It was to be determined which of 10 crystals that contain oxygen has an effective electron mass of 0.78 mₑ within 0.01 mₑ. Candidates were calculated one after the other using CP2K 2026.2 at the rev-vdW-DF2 level. The table below gives the band gap of each candidate, as obtained in earlier calculations.

<table>
<tr><th>candidate</th><th>band gap (eV)</th></tr>
<tr><td>GeSn3O4 (C2/m)</td><td>1.68</td></tr>
<tr><td>LuGaO3 (R3m)</td><td>1.18</td></tr>
<tr><td>GeO2 (P4_12_12)</td><td>3.21</td></tr>
<tr><td>CaO (rock salt)</td><td>3.67</td></tr>
<tr><td>SrZrO3 (Imma)</td><td>3.53</td></tr>
<tr><td>SrTiO3 (cubic perovskite)</td><td>1.78</td></tr>
<tr><td>HfO2 (P4_2/nmc)</td><td>4.74</td></tr>
<tr><td>PbSeO3 (P2_1/m)</td><td>2.75</td></tr>
<tr><td>ZrTi3O8 (P-4m2)</td><td>1.98</td></tr>
<tr><td>TiO2 (I4_1/amd)</td><td>2.00</td></tr>
</table>

Earlier results for crystals that contain oxygen show that those with a larger band gap mostly have a larger effective electron mass. This is used to guide the choice of candidates. The first candidate was SrTiO3, for which an effective electron mass of 0.55 mₑ was obtained. A result below the target was obtained, so CaO was selected, having a larger band gap of 3.67 eV. The calculation gave 0.55 mₑ. The value falls short of the target. Accordingly, HfO2, whose band gap is larger at 4.74 eV, was calculated next and yielded 0.78 mₑ. This crystal meets the tolerance and is recorded as the result of the search, which required three runs.